**Progress report: searching crystals that contain gallium for a chosen shear modulus**

This search covers 8 crystals that contain gallium. The aim is a shear modulus of 21.7 GPa, with a tolerance of 1.0 GPa, and the shear modulus is computed with PBEsol+D3(BJ) in SIESTA for one candidate at a time. The table below lists the mean nearest-neighbour distance of each candidate, taken from earlier calculations.

```
candidate	structure	mean nearest-neighbour distance (Å)
GaInS2	R3m	2.43
GaIn3P4	P-43m	2.44
Ga2SeS	P-6m2	2.40
GaInTe2	R3m	2.67
GaInSe2	R3m	2.56
GaInAsP	Pmm2	2.44
Ga2AsP	P-4m2	2.38
Ga3As2P	P3m1	2.40
```

Among crystals that contain gallium, a larger mean nearest-neighbour distance has mostly gone together with a lower shear modulus in earlier results. That trend helps decide which candidate to try next.

Our first calculation was for GaInAsP. Its shear modulus is 37.0 GPa. Too high. We therefore moved to a larger mean nearest-neighbour distance and took GaInSe2, with 2.56 Å. It yields 21.0 GPa. This is within the tolerance, so this crystal is the one sought.